The task was to find the strain along [0001] under uniaxial stress at which the transverse strain of AlGa5N6 (R3) reached 0.16 %, within 0.02 %. This was answered with calculations using r2SCAN in VASP 6.6.1. Runs were limited to -1, -0.5, +0.5 and +1 %, and the answer was sought among these settings only.

We started at -1 %, which gave 0.20 %. The value at that point was too high. Since a crystal that is stretched in one direction usually shrinks across it, the next run used +0.5 %, which gave -0.10 %.

With the target lying between the runs at -1 % and +0.5 %, the next setting was -0.5 %. The result was 0.10 %. Both -1 % and -0.5 % were run, and their results bracketed 0.16 % without either falling inside the tolerance. The nearer one was -1 %, which gave 0.20 %. Joining the two results by a straight line suggested that the target would be met at about -0.80 %.